The aim is to find the pressure at which the density of Ru (hcp) equals 12.49 g/cm³, within a tolerance of 0.01 g/cm³. The calculations use EAM in LAMMPS. The set of settings at which calculations were possible is limited to 0, 2, 4, 6 and 8 GPa.

The first calculation, at 2 GPa, gives 12.42 g/cm³. The search has so far produced a value that is too low. As pressure raises the density, the next run is made at 4 GPa, which returns 12.46 g/cm³.

Drawing a straight line through the two most recent results suggests about 5.5 GPa. The run is therefore made at 6 GPa, the nearest available setting, and yields 12.49 g/cm³. With 12.49 g/cm³ at 6 GPa, the target of 12.49 g/cm³ is reached within the tolerance after three runs in total.